**Finding the right pressure for a target mean nearest-neighbour distance in La2WS6 (R-3)**

For La2WS6 (R-3), I searched for the pressure that sets its mean nearest-neighbour distance to 2.486 Å, within 0.001 Å, using PBE in GPAW. The settings available to me were limited to 0, 1.5, 3 and 4.5 GPa.

My first run, at 0 GPa, gives 2.493 Å. So far the value was too high. It is well established that pressure usually brings the atoms closer together, so the next setting to try was 3 GPa, and it gave 2.480 Å. A straight line through the last two runs reaches the target at about 1.6 GPa. The nearest setting available is 1.5 GPa, and it gives 2.486 Å. That is close enough to the target of 2.486 Å, so the search ends after three runs.